Screening crystals that contain tellurium for a given volume per atom

To find a volume per atom of 28.5 Å³, within 0.3 Å³, among 12 crystals that contain tellurium, I ran rSCAN calculations in VASP 6.6.1 for one candidate after another.

The candidates and their known mean atomic masses are as follows.

```
candidate      structure  mean atomic mass (u)
HfTe2               Pa-3                   145
Hg5TeSeS3           Imm2                   131
CdTe2               Pa-3                   123
SnTe           rock salt                   123
SnTe2               Pa-3                   125
HgTe              P6_3mc                   164
Pb2TeS            P4/mmm                   144
HgTe         zinc blende                   164
AgSbTe2             R-3m                   121
TlSbTe2             R-3m                   145
GeBi2Te2Se2         R-3m                   129
BeCd2Te2S          I-4m2                    87
```

For crystals that contain tellurium, previous results indicate that the mean atomic mass and the volume per atom tend to rise together: where the mean atomic mass is higher, the volume per atom is mostly larger as well. This informs the order of candidates.

Starting with SnTe, the result is 32.4 Å³. That is too high, so the next candidate should have a lower mean atomic mass: BeCd2Te2S, at 87 u. It gave 27.5 Å³. That is too low, so the next candidate should have a higher mean atomic mass: AgSbTe2, at 121 u. It gave 28.4 Å³. This crystal is therefore the one that was sought.